At what biaxial strain in the (010) plane does the density of GeSnN2 (Ima2) come to 6.197 g/cm³, within 0.030 g/cm³? Calculations with PET-OMat-S in UPET provide the answer. I could run the calculations only at the following settings: -3, -1.5, 0, +1.5 and +3 %.

I began at 0 %, which gave 6.334 g/cm³. The last result was too high, and because stretching a crystal usually lowers its density, the following run used +3 %. It returned 6.074 g/cm³. A straight line through the last two runs reaches the target at about +1.6 %. The nearest available setting is +1.5 %, and it gave 6.203 g/cm³. Since this value lies within the tolerance, no further runs were needed, and the search took three runs in total.